The target is a band gap of 4.676 eV, within 0.060 eV, among 9 crystals of space group C2. Each candidate is calculated separately with HSE06@PBE in GPAW 26.7.0. These calculations use structures previously relaxed with PBEsol. The table lists the known mean atomic mass of every candidate.

```
candidate   mean atomic mass (u)
Na3LiH8N4                   8.75
SiS2                       30.74
NaGaSiGeO6                 28.94
HfSi2Ge3N8                 40.33
Ga3In2N5                   50.88
BPS2O2                     22.98
Al2B3N5                    15.64
SiGeS2O2                   32.81
Ge2SnO6                    40.00
```

Among crystals of space group C2, a higher mean atomic mass mostly goes with lower values of band gap, according to earlier results. The search uses this.

The first result, for BPS2O2, is 3.877 eV.

Too low. Moving to a lower mean atomic mass, the next candidate is Al2B3N5 (15.64 u), which yields 4.636 eV.

The search therefore ends here with the crystal sought.